# The strain normal to the plane of GeF2 (P2_12_12_1) as a function of biaxial strain in the (100) plane

At which biaxial strain in the (100) plane does GeF2 (P2_12_12_1) reach a strain normal to the plane of -1.112 %, within 0.100 %? We answer this with rev-vdW-DF2 calculations in VASP. The available settings are -1, -0.5, +0.5 and +1 %, and runs are limited to these.

A first run at -1 % returns 1.634 %. The value so far is too high. Since a crystal that is stretched in a plane usually gets thinner across it, the next run uses -0.5 %, which gives 0.737 %.

Linearly, the last two runs point to about +0.53 %. Running at +0.5 %, the nearest available, yields -0.542 %. From a straight line through the two latest results, the target should lie near +0.95 %. The closest setting, +1 %, gives -1.118 %. The target of -1.112 % is thus met within the tolerance after four runs.